Searching crystals of space group Amm2 for a target effective hole mass

The question is which of 14 crystals of space group Amm2 reaches an effective hole mass of 1.41 mₑ, with a tolerance of 0.06 mₑ. mBJ calculations in VASP 6.6.1 test one candidate at a time. Geometries come from a prior relaxation with r2SCAN. Each candidate's band gap is known from earlier calculations and appears in the following table.

```
candidate	band gap (eV)
KScZr2O6	4.43
SrZr2PbO6	4.49
Mg2Cd2TeSeS2	2.37
SrCaHf2O6	5.34
NbAlPb2O6	1.92
SrCa2Ti3O9	3.04
Li8GeSnO8	5.19
YSc2Al3N6	1.80
Sc6AlIn3N10	1.27
CaHf2PbO6	4.43
LuHfAlO5	5.30
Sr3ZrHfTiO9	3.59
ZrHfAl4O10	5.85
BaCaSn2O6	2.61
```

Within crystals of space group Amm2, band gap and effective hole mass mostly rise together in earlier results, with a larger band gap giving a larger effective hole mass. This guides which candidate comes next.

First up is Mg2Cd2TeSeS2, with a result of 0.61 mₑ.

That lies below the target. Choosing a larger band gap leads to KScZr2O6, at 4.43 eV, which gives 2.16 mₑ.

Linear estimate from the last two results: a band gap of about 3.43 eV. The closest remaining candidate is Sr3ZrHfTiO9, at 3.59 eV, giving 1.64 mₑ.

A straight line through the last two results puts the target at a band gap of about 3.22 eV. Of those left, SrCa2Ti3O9 comes nearest (3.04 eV), and it gives 1.40 mₑ.

It is therefore the crystal that was sought, and no further candidates need checking.